### Search among crystals of two elements for a crystal with a specified density

We searched 11 crystals of two elements for a crystal whose density equals 6.34 g/cm³ to within 0.40 g/cm³, calculating one candidate at a time with WC in Quantum ESPRESSO 7.5. For all candidates, the mean atomic mass had been determined previously. The values are listed below.

\begin{tabular}{lr}
\hline
candidate & mean atomic mass (u) \\
\hline
CaF2 (fluorite) & 26.0 \\
ScN (P6\_3/mmc) & 29.5 \\
VN (rock salt) & 32.5 \\
InRh (CsCl type) & 108.9 \\
TiAl3 (Cmmm) & 32.2 \\
La2O3 (P6/mmm) & 65.2 \\
PtRu7 (P-6m2) & 112.8 \\
Ge3N4 (Fd-3m) & 39.1 \\
CoNi2 (CdI2 type) & 58.8 \\
Hf2Zn (I4/mmm) & 140.8 \\
SiO2 (P4\_12\_12) & 20.0 \\
\hline
\end{tabular}

The choice was guided by earlier results for crystals of two elements, in which a higher mean atomic mass mostly went with a higher density.

The first candidate was PtRu7, for which the density came out as 13.71 g/cm³.

Since the value exceeded the target, the next candidate had a lower mean atomic mass. This was VN (32.5 u), which gave 6.34 g/cm³.

The target was reached with VN, which gave 6.34 g/cm³ after two runs in total.